## Search over biaxial strain in the (001) plane for the Fermi velocity of Ca2LiMg (Heusler)

Ca2LiMg (Heusler), Fermi velocity. Want 4.28 ×10⁵ m/s, within 0.01 ×10⁵ m/s. Will scan biaxial strain in the (001) plane. PBE calculations in VASP. The available settings are -1.5, -1, -0.5 and 0 %. Nothing in between can be run.

Initial setting -0.5 %. Got 4.37 ×10⁵ m/s. Value too high so far. Direction unknown, so tried 0 %. Got 4.40 ×10⁵ m/s.

Direction was wrong. Other side, -1 %, gives 4.33 ×10⁵ m/s. A line through the last two points hits the target near -1.71 %. Closest option is -1.5 %. Got 4.28 ×10⁵ m/s. This is within the tolerance of the target. The search ends.